Searching crystals that contain antimony for a target maximum atomic spin moment

Using PBE+U in VASP 6.6.1, we go through 10 crystals that contain antimony one by one, looking for a maximum atomic spin moment of 4.7 μB within 0.2 μB. We already have the volume per atom for all candidates from earlier calculations. Here they are:

```json
[
  {"candidate": "NiSb2F12", "structure": "I-42d", "volume per atom (Å³)": 16.1},
  {"candidate": "Eu5CuSb3", "structure": "P6_3/mcm", "volume per atom (Å³)": 32.3},
  {"candidate": "Mn2CoSb2O8", "structure": "P2_1/c", "volume per atom (Å³)": 17.2},
  {"candidate": "Ba5Mn2SbO10", "structure": "I4/mmm", "volume per atom (Å³)": 16.5},
  {"candidate": "Eu3BiSb5", "structure": "P2_1/m", "volume per atom (Å³)": 31.1},
  {"candidate": "Cr2BiSbO6", "structure": "R3", "volume per atom (Å³)": 12.6},
  {"candidate": "Li2Ni2SbO6", "structure": "C222_1", "volume per atom (Å³)": 10.8},
  {"candidate": "RbMnSbO4", "structure": "Pnma", "volume per atom (Å³)": 20.7},
  {"candidate": "BaCr2Sb2O7", "structure": "C2", "volume per atom (Å³)": 18.9},
  {"candidate": "TiFeSbO6", "structure": "P4_2nm", "volume per atom (Å³)": 11.2}
]
```

Among crystals that contain antimony, a larger volume per atom has mostly gone with a larger maximum atomic spin moment in earlier results. We use that to guide the choice.

First up is NiSb2F12, with a maximum atomic spin moment of 1.9 μB. Too low a value calls for a larger volume per atom. The candidate Eu3BiSb5, with 31.1 Å³, is calculated next and gives 6.7 μB. The value lies above the target, and RbMnSbO4, whose volume per atom of 20.7 Å³ is smaller, is tried next. The result is 4.6 μB. So this is the one, and no further candidates need checking.